Selecting from crystals of space group I4mm on the basis of bulk modulus

Using SevenNet 0.13.0 at the SevenNet-0 level, we calculate the bulk modulus of 14 crystals of space group I4mm one at a time until a value of 235.1 GPa, within 9.0 GPa, is found.

The table below gives the mean nearest-neighbour distance of each candidate, taken from previous calculations.

| candidate | mean nearest-neighbour distance (Å) |
|---|---|
| Ti4V4Mn4FeCo3 | 2.452 |
| W3MoSi7Ge | 2.618 |
| La4Sn3PbO4 | 2.625 |
| KCo2SbAs | 2.552 |
| BaAl2AuGe | 2.759 |
| BaAuSi2Ge | 2.735 |
| Ti4V4Mn4Fe3Co | 2.487 |
| ZrTiVN3 | 2.080 |
| ZrNbCrN3 | 2.095 |
| Sr3ZrOsO7 | 2.173 |
| NiIrRuSi6 | 2.394 |
| ZrTiCrN3 | 2.092 |
| ZrTiMoN3 | 2.129 |
| Sr4BiSb | 3.373 |

In the case of crystals of space group I4mm, earlier work shows that a larger mean nearest-neighbour distance is largely associated with a lower bulk modulus, and the search is steered accordingly.

The search starts with La4Sn3PbO4, yielding 52.5 GPa. As this falls short of the target, a crystal with a smaller mean nearest-neighbour distance is chosen next: ZrTiVN3, with 2.080 Å, which gives 251.7 GPa. Joining the two most recent results with a straight line indicates a mean nearest-neighbour distance of roughly 2.125 Å. ZrTiMoN3, at 2.129 Å, is the closest remaining choice and returns 237.6 GPa. This crystal thus satisfies the target, and the search ends after three runs in total.